Goal: among 11 crystals that contain titanium, find one whose formation energy is −0.974 eV/atom within 0.100 eV/atom. Calculations use r2SCAN in VASP, one crystal at a time.

Earlier calculations provide the following values of mean nearest-neighbour distance for the candidates.

```
candidate         mean nearest-neighbour distance (Å)
TiNbAl4 (Amm2)                                  2.713
TiTa2NbC4 (P2/m)                                2.213
TiCrAlC (P-3m1)                                 2.185
ZrTiTa2Si4 (Pm)                                 2.512
SrCaTi2O6 (P4mm)                                2.075
Ti2Al3 (R-3m)                                   2.796
Ti3Mo4 (C2/m)                                   2.669
TiO2 (Pnma)                                     1.830
Ti5Pt3Si8 (Pm)                                  2.477
TiTaAl6 (Cmmm)                                  2.700
TiAs (rock salt)                                2.588
```

In crystals that contain titanium, a higher formation energy mostly goes with a larger mean nearest-neighbour distance, according to earlier results. This guides the search.

First candidate: Ti2Al3, with −0.113 eV/atom.

The value is above the target. We move to a smaller mean nearest-neighbour distance and try TiAs (2.588 Å), which gives −0.963 eV/atom.

That is the crystal we were after. The search ends.